Out of 14 crystals of space group P4/mmm, which has a density of 17.3 g/cm³, within 0.6 g/cm³? I computed candidates one after another with MS2 in GPAW. Each candidate's mean atomic mass is known in advance:

\begin{tabular}{lr}
\hline
candidate & mean atomic mass (u) \\
\hline
Li4SO & 12.64 \\
TaCu2Ru & 102.28 \\
TaCo2Ir & 122.76 \\
PtRh & 149.00 \\
NaLiH2 & 7.99 \\
Cs2IBr & 118.16 \\
CaTiSO2 & 30.40 \\
CoPt & 127.01 \\
MgZnSe2 & 61.91 \\
TaAu & 188.96 \\
VIr & 121.58 \\
YHF2 & 31.98 \\
TaRh & 141.93 \\
NiCu & 61.12 \\
\hline
\end{tabular}

Among crystals of space group P4/mmm, those with a higher mean atomic mass have mostly had a higher density in earlier results. That guides which candidate to try. First up: CoPt, giving 15.8 g/cm³. As the value fell short of the target, TaRh, whose mean atomic mass is higher at 141.93 u, was calculated next and gave 15.3 g/cm³. That went against the rule of thumb: TaRh is further from the target, so more than the mean atomic mass matters. As the value fell short of the target, PtRh, whose mean atomic mass is higher at 149.00 u, was calculated next and gave 17.3 g/cm³. So this one matches 17.3 g/cm³, and the search ends here.